# Finding the strain along [0001] under uniaxial stress that gives MgO (P6_3/mmc) the wanted mean nearest-neighbour distance

So here's the problem: for MgO (P6_3/mmc), what strain along [0001] under uniaxial stress gives a mean nearest-neighbour distance of 2.027 Å, to within 0.001 Å? We'll work it out with PBE calculations in VASP. The set of possible runs is limited to 0, +0.75, +1.5 and +2.25 %.

So first we try 0 %. That gives 2.031 Å. So the opening run was at the edge of the range, and it gave too high a value. There is no room to go further out, which means every remaining candidate is on one side. We take +1.5 % next and get 2.023 Å. A straight line through the last two results hits the target at roughly +0.75 %. The nearest setting to that is +0.75 %, which gives 2.027 Å. This result is within the tolerance, which ends the search.